Using SevenNet-0 in SevenNet, the volume per atom is calculated for one candidate after another, in order to find which of 9 crystals of four elements reaches 10.719 Å³ within 0.500 Å³.

The mean atomic mass is known for every candidate and is given in the following table.

| candidate | mean atomic mass (u) |
|---|---|
| HfTa2W4N7 (C2/m) | 98.13 |
| GaInAsN (P3m1) | 68.37 |
| Y2HfTiC8 (Pmmm) | 41.69 |
| Bi2IBrO2 (Pmn2_1) | 109.46 |
| HfVSi2Ge2 (F222) | 71.81 |
| Ba2TiRuO6 (P4/mmm) | 51.96 |
| LuYSi2O7 (C2) | 39.28 |
| Zn6Hg2SeS7 (P3m1) | 68.55 |
| Sc4AlGaN6 (P4/nmm) | 30.05 |

Among crystals of four elements, a higher mean atomic mass has in earlier results mostly gone with a larger volume per atom, and the search is guided accordingly.

The search begins with GaInAsN. Its volume per atom is calculated to be 19.958 Å³. As the value exceeds the target, the next candidate should have a lower mean atomic mass. This is Sc4AlGaN6, at 30.05 u, which gives 10.743 Å³. This crystal therefore satisfies the condition, and the search ends after two runs.